The aim was to find the biaxial strain in the (001) plane at which ScAlO3 (C2/m) has a density of 3.91 g/cm³, to within 0.01 g/cm³, using rigid-ion Morse calculations in LAMMPS 22 Jul 2025. The available runs are restricted to -1.5, -0.75, 0, +0.75 and +1.5 %, and intermediate settings were not computed.

We started at 0 %, which gives 3.82 g/cm³. Given that stretching a crystal usually lowers its density, a value that is too low points toward -1.5 %, and the run there gave 3.91 g/cm³. With this the target of 3.91 g/cm³ is met within the tolerance, and the search is complete.